Calculations with MEAM in LAMMPS 22 Jul 2025 are used to locate the thickness of a film with (100) faces at which the mean nearest-neighbour distance of CoPd (C2/m) reaches 2.517 Å to within 0.003 Å. Runs are limited to 4.4, 8.7, 13.1 and 17.4 Å, and no intermediate settings are available.

A first calculation is made at 13.1 Å and gives 2.563 Å. Because this is above the target and one run cannot show the trend, a second run at 8.7 Å is needed. It yields 2.553 Å. Moving further in the same direction, to 4.4 Å, is the next step, since the last one was right but insufficient. It gives 2.517 Å. This agrees with the target of 2.517 Å within the tolerance, and the search ends after three runs.